At what biaxial strain in the (110) plane does the density of ZnCu2O4 (I4_1/amd) come to 5.164 g/cm³, within 0.007 g/cm³? This is settled by calculations with GPAW 26.7.0 using PBE. Only the settings -1, 0, +1 and +2 % are accessible to the calculations, which restricts the comparison to these points.

At 0 %, the initial calculation yields 5.217 g/cm³. The result so far was too high, and since stretching a crystal usually lowers its density, the next run used +2 %, which gave 5.121 g/cm³. The last two results, joined by a straight line, point to a setting of about +1.1 %. The nearest one, +1 %, gives 5.167 g/cm³. The result is therefore close enough to the target, and the search concluded after three runs.

The runs described above are collected in the following table in the order in which they were carried out.

```
strain (%)  density (g/cm³)
0                     5.217
2                     5.121
1                     5.167
```